**Finding the right thickness of a film with (110) faces for a chosen minimum direct gap in GaAlN2 (P4/mmm)**

We look for the thickness of a film with (110) faces that gives GaAlN2 (P4/mmm) a minimum direct gap of 1.770 eV, within 0.030 eV. Each run is a PBEsol calculation in Quantum ESPRESSO. Runs were possible at a fixed set of settings only. These were 4.1, 8.3, 12.4 and 16.6 Å.

We start at 16.6 Å. The result is 1.488 eV. The search began at an extreme setting. The result came out too low. Only settings on one side can raise it, so 12.4 Å is next. The new value is 1.575 eV.

This is closer, but not there yet. We push on to 4.1 Å and get 2.065 eV. The runs at 4.1 Å and 12.4 Å bracket the target. The next run is at 8.3 Å, between them. The result is 1.752 eV. The target is reached, and the search ends after four runs.